Finding the share of Ti replaced by Pb that gives TiO (P-62m) the desired lattice parameter c

Calculations with PBEsol in the unnamed code were used to determine at which share of Ti replaced by Pb the lattice parameter c of TiO (P-62m) comes to 3.0105 Å, within 0.0300 Å. Runs are available at 0, 5.56, 11.11 and 16.67 % and at no other settings, which means the setting in question can only be one of these.

The initial run is made at 16.67 % and gives 3.2178 Å. The first run sat at one end of the available settings, and its value came out too high. That left settings on one side only, so the search moved to 11.11 %, which gave 3.0560 Å. The last step went in the right direction but not far enough, so the next run goes further, to 0 %, and gives 2.8384 Å. Because the target lies between the values found at 0 % and 11.11 %, the next setting is 5.56 %, where the result is 2.9274 Å. Here the search stops short of success: the target 3.0105 Å lies between the results for 5.56 % and 11.11 %, with no setting in between, and neither result is within the tolerance. The closer one is 11.11 %, at 3.0560 Å, and linear interpolation suggests about 9.1 %.